At what biaxial strain in the (100) plane does the minimum direct gap of Li2TaNbO6 (Amm2) come to 5.440 eV, within 0.004 eV? This is settled by calculations with HSE06@PBE in GPAW. The geometries come from an earlier relaxation with PBEsol. Runs could be performed at -1.5, -0.75, 0, +0.75 and +1.5 % and at no other settings.

The search starts at 0 %, which gives 5.461 eV. Since the value is too high and one run leaves the direction open, the next run is at +0.75 %, giving 5.481 eV.

A straight line through the last two runs reaches the target at about -0.79 %. The nearest available setting, -0.75 %, gives 5.440 eV. This lies within the tolerance, and the search ends after three runs.